## Adjusting the biaxial strain in the (001) plane to set the mean nearest-neighbour distance of NiRuGe2 (Pmc2_1)

The question was at which biaxial strain in the (001) plane the mean nearest-neighbour distance of NiRuGe2 (Pmc2_1) would reach 2.380 Å, within 0.001 Å. Calculations with PBEsol in VASP 6.6.1 were used to answer it. Calculations could be performed at -1.2, 0, +1.2 and +2.4 %, and at these settings alone.

The search began at 0 %, where the value came out at 2.384 Å. The value obtained so far was too high. Since stretching a crystal usually moves its atoms apart, the next run used -1.2 %, which gave 2.380 Å. With this value inside the tolerance, the search was complete after two runs.